At which share of Sb replaced by As does the formation energy of AlGa2InSb4 (Cm) come to -0.21 eV/atom, within 0.01 eV/atom? This is answered with calculations in GPAW, using PBE. The only settings that can be computed are 0, 25, 50, 75 and 100 %.

At 0 %, the first run gives -0.15 eV/atom. With the starting setting at the edge of what is available and its result above the target, the search can only proceed in one direction. It moves to 50 %, where the calculation returns -0.23 eV/atom. The target lies between the results at 0 % and 50 %. The next run is therefore at 25 %, which lies between them. It gives -0.17 eV/atom. No available setting meets the target. The results for 25 % and 50 % lie on either side of -0.21 eV/atom. Both miss the tolerance. The closest is 50 %, which gives -0.23 eV/atom. Straight-line interpolation puts the target at about 42 %.